We want the biaxial strain in the (11-20) plane at which AlGaBAs3 (P3m1) has a minimum direct gap of 0.59 eV, to within 0.02 eV. The runs below use HSE03 in VASP 6.6.1. The structures used here were first relaxed with PBEsol. The tabulated values were then calculated on those fixed structures. For this question, the choice is limited to 0, +1, +2 and +3 %, since those are the only settings at which runs are possible.

The first run, at 0 %, gives 0.79 eV. Starting from an extreme setting, the first result was too high. Settings on that side are exhausted by definition, so we move inward to +2 %. The result there is 0.58 eV. That result is close enough to the target, and the search ends.